Goal: a volume per atom of 13.645 Å³ (within 0.020 Å³) for Pd2Si (P6_3/mmc), reached by changing the pressure. Calculations were done with AM05 in VASP 6.6.1. Only the settings 0, 1.5, 3, 4.5 and 6 GPa were available for the runs.

The search began at 0 GPa. The result was 13.749 Å³. Because pressure lowers the volume per atom and the last result was too high, the next setting followed directly: 1.5 GPa. Its run gave 13.648 Å³. That result met the target of 13.645 Å³, and no further runs were made.